At which biaxial strain in the (0001) plane does the strain normal to the plane of TiTaC2 (R3m) reach 0.81 %, within 0.20 %? This is answered with PBE calculations in VASP 6.6.1. The available settings are limited to -2, -1, +1 and +2 %.

The search begins at +2 %, with a result of -1.90 %. The result so far is too low, and a crystal that is stretched in a plane usually gets thinner across it. This points to +1 %, which gives -0.94 %.

By a linear estimate the target lies at about -0.8 %. The next run is at the nearest available setting, -1 %: 0.94 %. The result lies within tolerance. Total: three runs.

The table gives every run in chronological order.

| strain (%) | normal strain (%) |
|---|---|
| 2 | -1.90 |
| 1 | -0.94 |
| -1 | 0.94 |